The task here is to find the pressure at which SrS (rock salt) has a band gap of 2.146 eV, allowing 0.020 eV either way. The calculations use PBEsol in Quantum ESPRESSO 7.5. For this question, I am limited to 0, 2, 4, 6 and 8 GPa.

I start with a run at 0 GPa and obtain 2.295 eV. At the extreme setting I started from, the result was too high. With just one direction left open, 2 GPa is next, and it gives 2.212 eV. From the last two runs, a straight line suggests about 3.6 GPa. I take 4 GPa, the nearest available setting, which gives 2.134 eV. The result is close enough to the target, so I end the search after three runs.